Runs with r2SCAN in GPAW 26.7.0 determine at which strain along [0001] under uniaxial stress the minimum direct gap of AlH3 (R-3c) comes to 3.066 eV, within 0.020 eV. Calculations are available only at -2, -1, 0, +1 and +2 %.

We start at +2 % and obtain 2.954 eV. With the value of the first run too low at the extreme setting, the search can proceed in one direction only. It continues with 0 %, giving 3.186 eV. A linear estimate from the last two runs gives about +1.0 %. The closest setting available is +1 %, which yields 3.073 eV. The result meets the target of 3.066 eV within tolerance, so the search stops here, after three runs.